Calculations with PBEsol in the unnamed code determine the biaxial strain in the (0001) plane at which the band gap of GaAlP2 (R3m) comes to 0.99 eV, within 0.02 eV. Runs are available only at 0, +1.2, +2.4 and +3.6 %.

At +2.4 %, the first result is 1.23 eV. The value is above the target. To find the direction, a second run is made at +1.2 %, giving 1.41 eV. By a straight line through the two latest values, the target lies at about +4.0 %. At +3.6 %, the nearest setting, the result is 0.98 eV. This lies within the tolerance of the target, so the search ends.

Below, each run appears in the order in which it was made.

```
strain (%)  band gap (eV)
2.4                  1.23
1.2                  1.41
3.6                  0.98
```